Finding the biaxial strain in the (0001) plane at which K3Nb3B2O12 (P31m) reaches a target mean nearest-neighbour distance

In this exercise, we look for the biaxial strain in the (0001) plane at which K3Nb3B2O12 (P31m) has a mean nearest-neighbour distance of 1.852 Å, to within 0.003 Å. The calculations use SevenNet-l3i5 in SevenNet. You can only run the calculation at the following settings: 0, +0.8, +1.6 and +2.4 %.

At 0 %, the first calculation gives 1.823 Å. We move to +0.8 %, since the value so far is too low and stretching a crystal usually moves its atoms apart. This run gives 1.834 Å.

The linear estimate from the last two runs is about +2.11 %. Of the available settings, +2.4 % is nearest. It gives 1.858 Å. One of the runs at +0.8 % and +2.4 % is above the target and the other below, so we go to +1.6 % in between. The result is 1.845 Å. Between +1.6 % and +2.4 % there is no other setting to try, and the target of 1.852 Å falls between their results. Neither result is within the tolerance. We report +2.4 % as the closest, with 1.858 Å, and note that a straight line between the two results crosses 1.852 Å at about +2.03 %.